### Identifying a crystal with a specified mean nearest-neighbour distance among crystals that contain gallium

A search was undertaken among 10 crystals that contain gallium for a mean nearest-neighbour distance of 2.4789 Å, within 0.0200 Å. Candidates are treated individually, with LDA in Quantum ESPRESSO 7.5. Each candidate's mean atomic mass, known beforehand, is given in the following table.

| candidate | mean atomic mass (u) |
|---|---|
| GaSb2AsP2 (P3m1) | 75.0 |
| ZnAlGaSe4 (I-4) | 68.3 |
| GaIn3P4 (P-43m) | 67.3 |
| AlGa2SbP2 (P3m1) | 58.4 |
| GaInAs2 (P-4m2) | 83.6 |
| AlGaB3P3N2 (Cm) | 25.0 |
| Ga3AlN4 (Pm-3m) | 36.5 |
| YGa2InN4 (P-42m) | 49.9 |
| Cs2Ga2Br3F3 (R3m) | 70.2 |
| GaInSe2 (P4/mmm) | 85.6 |

Within crystals that contain gallium, earlier results suggest that the mean nearest-neighbour distance is mostly larger where the mean atomic mass is higher. The candidates are chosen with this in mind. The search started from GaIn3P4, for which the calculated mean nearest-neighbour distance is 2.4200 Å. Since the value falls short of the target, the next candidate was chosen with a higher mean atomic mass. This is Cs2Ga2Br3F3, at 70.2 u, and the result was 2.4281 Å. The result lies below the target. Accordingly, GaSb2AsP2 was selected, whose mean atomic mass of 75.0 u is higher. Its calculation yielded 2.4888 Å. This crystal meets the requirement, and the search is accordingly closed.